Using M05-2X in VASP 6.6.1, we calculate the band gap of 12 crystals of four elements one by one until one reaches 6.41 eV, within 0.10 eV. The crystal structures were relaxed beforehand with PBEsol, a different method from the one used for the values here.

For all candidates the mean atomic mass is known beforehand. The table below gives it.

| candidate | structure | mean atomic mass (u) |
|---|---|---|
| NdCN2F | Cmcm | 40.7 |
| MnGaInTe4 | I-4 | 107.1 |
| MgGaInTe4 | I-4 | 102.7 |
| GdCN2F | Cmcm | 43.3 |
| BiCN2F | Cmcm | 53.6 |
| Cs2AgBiCl6 | Fm-3m | 79.5 |
| ScCN2F | Cmcm | 20.8 |
| GaInHgTe4 | I-4 | 127.9 |
| CaGaInTe4 | I-4 | 105.0 |
| Cs2InAgCl6 | Fm-3m | 70.1 |
| LaCN2F | Cmcm | 39.6 |
| Cs2AgSbCl6 | Fm-3m | 70.8 |

To choose among the candidates, we use what earlier results for crystals of four elements show: a higher mean atomic mass mostly comes with a smaller band gap.

The first calculation, for LaCN2F, gives a band gap of 6.65 eV.

Since the result lies above the target, we turn to a crystal with a higher mean atomic mass. This is NdCN2F, at 40.7 u, and it gives 6.41 eV.

This crystal meets the target of 6.41 eV, and the search stops after two runs.